Share of Cd replaced by Mg and the band gap of CdSnO2 (single layer)

This part of the data set records a search for the share of Cd replaced by Mg that brings the band gap of CdSnO2 (single layer) to 1.663 eV, to within 0.040 eV, using calculations with PBEsol in VASP 6.6.1. Calculations in this data set can be run only at 0, 25, 50, 75 and 100 %, and no intermediate settings are available.

Starting at 25 %, the value obtained is 1.777 eV.

The value is above the target. Since one run alone does not tell in which direction to go, a second one follows at 0 %, giving 1.676 eV. The result falls within the tolerance around the target 1.663 eV, which ended the search after two runs.